Setting the lattice parameter a of Ge2SiN4 (Cc) by varying the pressure

At which pressure does the lattice parameter a of Ge2SiN4 (Cc) come to 6.69 Å, within 0.01 Å? This question is answered here with PBEsol calculations in Quantum ESPRESSO 7.5. Only the settings 0, 4, 8 and 16 GPa were available for the runs.

A first run was made at 16 GPa and gave 6.58 Å. It is known that pressure usually shortens the lattice parameters. As the current value was too low, this pointed towards 4 GPa, and that run returned 6.69 Å. This value is sufficiently close to the target, and so no further runs were needed.